To find out which pressure gives Au4NCl (I-4m2) a density of 13.85 g/cm³, within 0.08 g/cm³, we carry out a series of PBEsol calculations in VASP. Calculations are available only at the following settings: 0, 4, 8 and 16 GPa.

The first run, at 16 GPa, gives 14.50 g/cm³. With the result too high, we can rely on a simple physical fact: pressure raises the density. The setting that this suggests next is 4 GPa, and it gives 13.43 g/cm³. From a linear estimate based on the last two runs, the target should be reached near 8.7 GPa. The closest setting we can use is 8 GPa, and it yields 13.82 g/cm³. This is close enough to 13.85 g/cm³ to end the search, which took three runs in total.